We want the thickness of a film with (110) faces at which ZnTe (zinc blende) has a minimum direct gap of 1.71 eV, within 0.04 eV. To find it, runs are made with PBE in VASP. The calculations use structures that had previously been relaxed with PBEsol. Only the settings 4.3, 8.6, 12.9 and 17.2 Å are available for calculation.

The first run, at 4.3 Å, gives 2.39 eV. With the first setting already at the limit of the range and its result too high, every remaining candidate lies on one side. Next in line is 12.9 Å, with a result of 1.73 eV. This is within the tolerance of the target, and the search is complete.